Finding the biaxial strain in the (001) plane that gives TaNbV2O10 (Amm2) the right band gap

Calculations with PBE in VASP are used to track down the biaxial strain in the (001) plane at which the band gap of TaNbV2O10 (Amm2) comes to 1.535 eV, allowing a margin of 0.007 eV. Runs are available at 0, +1, +2 and +3 % and at no other settings.

A first calculation at 0 % yields 1.481 eV.

Since the opening run was already at an extreme setting and fell short, the search could only move in one direction from there. It turned next to +1 %, which yields 1.536 eV. That is within the tolerance, so the search ends there, after two runs.